This search aimed to find the strain along [11-20] under uniaxial stress that brings the mean nearest-neighbour distance of NaInBr4 (P3m1) to 2.867 Å, within 0.001 Å. All runs used PBE+D3(BJ) in the unnamed code. Runs were only possible at -1.5, -1, -0.5 and 0 %.

At -0.5 %, the first calculation gave 2.873 Å. Because stretching a crystal usually moves its atoms apart and the last result was too high, the next setting followed directly: -1 %. Its run gave 2.870 Å. Following a straight line through the last two points, the target should be reached near -1.50 %. We used -1.5 %, the nearest available setting, and obtained 2.867 Å. With that, the target was met and the search was closed.

For reference, all runs are given below in the order in which they were performed.

```
strain (%)  mean nearest-neighbour distance (Å)
-0.5                                      2.873
-1                                        2.870
-1.5                                      2.867
```